A target density among crystals of four elements

Which of 15 crystals of four elements has a density of 2.7 g/cm³, within 0.3 g/cm³? The density is calculated for one candidate at a time with optB88-vdW in SIESTA. The candidates and their known mean atomic masses:

| candidate | mean atomic mass (u) |
|---|---|
| LuNi2P2C (I4/mmm) | 61.1 |
| Hf3Nb3C2N4 (Cm) | 74.5 |
| Mg2ScCuS4 (I-42m) | 35.7 |
| HfTa4NbC6 (P3m1) | 88.9 |
| NbCrSe2S2 (P3m1) | 61.2 |
| Cs2AgBiBr6 (Fm-3m) | 106.2 |
| Ba2HfPbO6 (Fm-3m) | 75.6 |
| CdGe2SnO5 (P3m1) | 50.7 |
| BaSr2Sn3O9 (P4/mmm) | 54.2 |
| SrZrCo2O6 (P4/mmm) | 39.3 |
| GaCdS2Cl (P2/m) | 56.3 |
| TaGaNi3Cu3 (Pmmm) | 77.2 |
| HfTiCN (P4/mmm) | 63.1 |
| YFe2ReSi2 (Cmmm) | 73.8 |
| Li2BeSiO4 (Pc) | 14.4 |

Among crystals of four elements, a higher mean atomic mass has mostly gone with a higher density in earlier results, and the search uses this.

1. For Cs2AgBiBr6, the first candidate, the calculated density is 4.8 g/cm³.
2. Since the value exceeds the target, we pick HfTa4NbC6, with a lower mean atomic mass of 88.9 u. Its result is 12.9 g/cm³.
3. The result for HfTa4NbC6 moved away from the target, against the rule of thumb, so the mean atomic mass is not all that counts. The search continues. To bring the value down, the next choice has a lower mean atomic mass: Li2BeSiO4, with 14.4 u, giving 2.6 g/cm³.

With this result, the crystal fits the target of 2.7 g/cm³, and no further candidates are needed. The search took three runs.